We look for the thickness of a film with (110) faces at which PdPt2 (I4/mmm) has a mean nearest-neighbour distance of 2.7244 Å (to within 0.0010 Å), using r2SCAN in the unnamed code. Runs can be performed at 3.9, 5.9, 7.8 and 9.8 Å, but not at any intermediate setting.

We start at 7.8 Å, which gives 2.7272 Å. Too high so far. To see which way to move, we add a run at 5.9 Å, giving 2.7248 Å. That result meets the target of 2.7244 Å within the tolerance, and we stop after two runs.